# The Debye temperature of crystals that contain silicon and the search for a match

We look among 13 crystals that contain silicon for a Debye temperature of 514.6 K, within 20.0 K. The Debye temperature is computed for a single candidate at a time, using PET-OMat-S in UPET 0.3.1. Earlier calculations give the volume per atom of each candidate. The table lists them.

```
candidate    structure  volume per atom (Å³)
Co2PdIrSi4          Pm                 13.18
TiNi6Si3Ge3      P-6m2                 12.67
Co5Ni2SiGe3      P-6m2                 12.07
Hf3IrSi4            Pm                 16.32
W2Mo4Si3            C2                 17.96
Ti4AlSiC2        P-6m2                 13.48
SiGeSn2           Imm2                 28.94
Si4Ge             C2/m                 20.98
Be2SiGeAs4         I-4                 19.83
ZrHf2Si3N8          P1                 11.91
HfNb2WSi4           Pm                 15.62
TiWSi2          Pmc2_1                 14.49
Ti4SiN3       P6_3/mmc                 11.00
```

A rule of thumb guides the next pick. In earlier results for crystals that contain silicon, those with a larger volume per atom mostly have a lower Debye temperature.

The first candidate is Ti4SiN3. Its Debye temperature comes out at 756.2 K. Too high. Be2SiGeAs4 has a larger volume per atom, namely 19.83 Å³, so it comes next. It gives 420.8 K. Draw a straight line through the last two points. It reaches the target at a volume per atom of roughly 17.36 Å³. W2Mo4Si3, at 17.96 Å³, is the closest match left. It gives 279.0 K. The result for W2Mo4Si3 moved away from the target, against the rule of thumb. So the volume per atom is not all that counts. The search goes on. To bring the value up, we need a smaller volume per atom. ZrHf2Si3N8 has 11.91 Å³ and gives 500.7 K. So the search has found its crystal. It took four runs.